## Bulk modulus screening across crystals of space group Pmn2_1

Sought: a crystal, out of 13 crystals of space group Pmn2_1, whose bulk modulus is within 6 GPa of 87 GPa. Method: PBEsol. Program: the unnamed code. One candidate per run. The candidates and their volume per atom, taken from earlier calculations:

| candidate | volume per atom (Å³) |
|---|---|
| AuSnSb | 25.29 |
| Al2SbAs | 25.83 |
| CuSnSb | 22.17 |
| ZnBi2O6 | 13.35 |
| OsTeSe | 20.47 |
| GaInS2 | 21.35 |
| Mn2PtRuP2 | 13.07 |
| CsRbPb2I6 | 42.81 |
| PbSO4 | 14.91 |
| GdYSc2O6 | 12.18 |
| ZnHgSe2 | 25.35 |
| Li2CdSiO4 | 10.96 |
| NiPtSiGe | 14.11 |

Earlier results for crystals of space group Pmn2_1 show that those with a larger volume per atom mostly have a lower bulk modulus. This guides the choice of candidates.

The search begins with CsRbPb2I6, for which the calculated bulk modulus is 13 GPa.

The value is below the target. The next candidate, Al2SbAs, has a smaller volume per atom (25.83 Å³) and gives 62 GPa.

The straight line through the two latest results reaches the target near a volume per atom of 17.17 Å³. The nearest candidate left is PbSO4, at 14.91 Å³, which gives 46 GPa.

The rule fails for PbSO4, whose result is further from the target. The volume per atom is not all that counts. Since the result falls short of the target, the search turns to Li2CdSiO4, whose volume per atom is smaller, at 10.96 Å³. Its result is 86 GPa.

With a deviation from 87 GPa inside the tolerance, this crystal is the one sought.